Calculations with MACE-MPA-0 in MACE 0.3.16 serve to establish the strain along [001] under uniaxial stress at which AgCl (rock salt) attains a uniaxial stress of -0.09 GPa, within 0.02 GPa. The available runs are restricted to the settings -1.6, -0.8, +0.8 and +1.6 %.

The initial run is made at -1.6 % and gives -0.17 GPa. The last value was too low. Because more stretching needs more tensile stress, the search continued at +0.8 %, where the value is 0.08 GPa.

A straight line through the last two runs reaches the target at about -0.83 %. The nearest available setting is -0.8 %, which gives -0.08 GPa. The value is within the tolerance of the target, so the search stops here, after three runs in total.